Among 12 crystals of the CdI2 type, the search looks for one with a lattice parameter a of 3.10 Å, within 0.03 Å. Each candidate is calculated separately with PBE+D3(BJ) in GPAW.

Each candidate's mean atomic mass is available in advance and appears in the table below.

| candidate | mean atomic mass (u) |
|---|---|
| MoSe2 | 84.6 |
| GeSe2 | 76.9 |
| Al2Sn | 57.6 |
| CrBr2 | 70.6 |
| TaTe2 | 145.4 |
| SnSe2 | 92.2 |
| PtAs2 | 115.0 |
| TiBr2 | 69.2 |
| VBr2 | 70.2 |
| PdTe2 | 120.5 |
| IrS2 | 85.4 |
| CoO2 | 30.3 |

Among crystals of the CdI2 type, a higher mean atomic mass mostly goes with a larger lattice parameter a, according to earlier results. This guides the choice of candidates. Calculation of TaTe2 comes first and gives 3.63 Å. Too high. The next candidate, SnSe2, has a lower mean atomic mass of 92.2 u and gives 3.84 Å. For SnSe2, the result moved the wrong way. The mean atomic mass is therefore not the only factor, and the search continues. Since the value is above the target, a crystal with a lower mean atomic mass is chosen next. This is CoO2, at 30.3 u, and it gives 2.81 Å. The last two results define a straight line that meets the target at a mean atomic mass of about 47.7 u. The nearest remaining candidate, Al2Sn at 57.6 u, yields 3.11 Å. That is within the tolerance, which ends the search with this crystal.